A search among crystals of space group Cm that contain nitrogen for a chosen density of states near the Fermi level

Using PBEsol in Quantum ESPRESSO, we calculate the density of states near the Fermi level of 11 crystals of space group Cm that contain nitrogen one by one until a value of 0.31 states/eV per atom, within 0.02 states/eV per atom, is found. The table below lists the volume per atom of each candidate, as known from earlier calculations.

```
candidate	volume per atom (Å³)
TaWN2	12.008
Al2AsN	15.581
Nb3CrC2N2	10.283
Ta2W3CN4	10.322
Ta3NbN5	11.016
AlGa3As2N2	16.572
Ti3Ta2CN4	10.180
Ti3VC2N2	9.325
Zr2HfNb2N5	11.204
VW2CN2	9.614
NbW2CN2	10.315
```

The search is guided by a trend seen in earlier results for crystals of space group Cm that contain nitrogen, namely that those with a larger volume per atom mostly have a lower density of states near the Fermi level.

We begin with AlGa3As2N2, whose density of states near the Fermi level comes out at 0.14 states/eV per atom. The result lies below the target, and we therefore turn to a crystal with a smaller volume per atom: Al2AsN, whose volume per atom is 15.581 Å³. It gives 0.03 states/eV per atom. For Al2AsN the value has moved the wrong way, although the volume per atom suggested otherwise. This is a reminder that the volume per atom is only a rough guide, and the search continues. To raise the value, the next candidate is Zr2HfNb2N5, with a smaller volume per atom, namely 11.204 Å³. Its result is 0.32 states/eV per atom. Since the result falls within the tolerance, the search ends with this crystal.